# Volume per atom of Cd2FeAgTe4 (Cm) as a function of biaxial strain in the (001) plane, and where it meets the target

At what biaxial strain in the (001) plane does the volume per atom of Cd2FeAgTe4 (Cm) come to 33.74 Å³, within 0.03 Å³? The runs below, done with PBE in SIESTA 5.4.2, answer this. I should say that runs are possible at 0, +1, +2 and +3 % and at nothing in between.

The first run was at +1 %, with a result of 33.56 Å³. Up to now the value is too low. It is known that stretching a crystal usually gives it more volume. Following that, the search moves on to +2 %, where the result is 33.75 Å³.

That meets the target within the tolerance, so there was no need to go further. In all, the search used two runs. Between the runs, an interpolation puts exactly 33.74 Å³ at about +1.95 %.